At which thickness of a film with (110) faces does the density of states near the Fermi level of ScN (rock salt) come to 0.044 states/eV per atom, within 0.006 states/eV per atom? I answered this with RPBE calculations in VASP. All structures come from an earlier relaxation with PBEsol, and I used them as they were. The settings are limited to 4.7, 7.9, 11.1 and 14.2 Å, so any run has to use one of them.

I began with a run at 11.1 Å and got 0.062 states/eV per atom. The result lies above the target, but one run says nothing about the direction, so I added a run at 7.9 Å. That gave 0.116 states/eV per atom.

Wrong direction. On the other side, at 14.2 Å, I got 0.047 states/eV per atom. Since this lies within the tolerance, no further runs were needed. The search took three runs in total.